**A worked search: effective electron mass across crystals that contain magnesium**

We have 11 crystals that contain magnesium. We want one with an effective electron mass of 0.234 mₑ, give or take 0.008 mₑ. Each candidate is calculated in turn, using mBJ in VASP. A note on structures. These were relaxed with PBEsol before the calculations here.

Earlier calculations give the minimum direct gap of each candidate. They are listed below.

```
candidate    structure  minimum direct gap (eV)
Mg3ZnSi2O8        R-3m                     5.57
Mg2Zn3SeS4         R3m                     3.30
MgCdSe2           P3m1                     2.65
Mg2Zn3CdSe6       P3m1                     2.51
Mg2SiSnN4          I-4                     3.58
MgZnIn4O8        F-43m                     3.71
MgGa2O4         spinel                     5.49
MgZnTl2H6        Fm-3m                     2.37
MgSe2O5           C2/c                     4.51
MgCdHgS3          P3m1                     1.86
Mg3ZnGe2O8        R-3m                     4.22
```

In earlier results for crystals that contain magnesium, minimum direct gap and effective electron mass mostly rise together. So we pick candidates by their minimum direct gap.

Candidate one is MgSe2O5, with a result of 2.063 mₑ. Above the target, so the next candidate should have a smaller minimum direct gap. MgCdHgS3, at 1.86 eV, gives 0.237 mₑ. This crystal is the one we were looking for.